The aim is to identify, among 12 crystals of space group R-3, a crystal with an elastic constant C12 of 163.3 GPa within 4.0 GPa, calculating the elastic constant C12 of one candidate after another with PBE in the unnamed plane-wave code. The table below lists the formation energy for each candidate, taken from earlier calculations.

| candidate | formation energy (eV/atom) |
|---|---|
| La2AlFeO6 | −2.7974 |
| MgGeO3 | −2.0998 |
| GaInS3 | −0.5096 |
| HfCoO3 | −2.2043 |
| La2FeBiO6 | −2.2220 |
| GaInO3 | −1.6401 |
| MgSiO3 | −2.6844 |
| MgSnO3 | −2.0554 |
| FeAgC2O6 | −1.1353 |
| LiBiO3 | −1.1770 |
| GaInSe3 | −0.4248 |
| VMnB2O6 | −2.1544 |

Earlier results for crystals of space group R-3 point to a tendency for the elastic constant C12 to be lower when the formation energy is higher, and the search makes use of this. Starting with GaInSe3, the calculation gives 56.6 GPa. The value is too low, which points to a lower formation energy. The next choice, MgSiO3 at −2.6844 eV/atom, yields 138.7 GPa. As the result is too low, the search moves to a lower formation energy and takes La2AlFeO6 (−2.7974 eV/atom), which comes out at 163.8 GPa. This meets the target of 163.3 GPa within the tolerance, so this crystal is the match, after three runs.